Finding the biaxial strain in the (100) plane at which the minimum direct gap of Ti2Pb4Sb2O13 (Imm2) is 2.01 eV, within 0.01 eV, took several PBE calculations in VASP 6.6.1, which I describe below. The settings open to us are -1.5, -0.75, 0, +0.75 and +1.5 %, and no other values can be run.

At 0 %, the first calculation came out at 1.98 eV. This was below the target, but with only one run I could not tell which direction to take, so I tried -0.75 % next and got 2.01 eV. Since this lies within the tolerance, the search was complete after two runs.